### Density of MgSiO3 (R-3) as a function of biaxial strain in the (0001) plane

Target: density of MgSiO3 (R-3) at 3.746 g/cm³ ± 0.009 g/cm³. Variable: biaxial strain in the (0001) plane. Method PBE, program VASP. Runs are available only at -3, -2, -1 and 0 %.

Run 1, at 0 %: 3.686 g/cm³. Value so far is too low. Since stretching a crystal usually lowers its density, the next setting is -2 %, which gives 3.806 g/cm³. A line through the last two results gives about -1.0 %. Nearest setting is -1 %, result 3.745 g/cm³. The result is close enough to 3.746 g/cm³. Search ends.